The question is at which biaxial strain in the (0001) plane the density of In3Ag7 (P3m1) reaches 9.69 g/cm³, within 0.01 g/cm³. I answered it with PBE+D3(BJ) calculations in VASP 6.6.1. Keep in mind that I can only compute at -2.25, -1.5, -0.75 and 0 %.

First I tried 0 %. That gives 9.53 g/cm³. At this point the value is too low. Since stretching a crystal usually lowers its density, I moved to -1.5 %, which gave 9.69 g/cm³. Since this is within the tolerance, I ended the search here.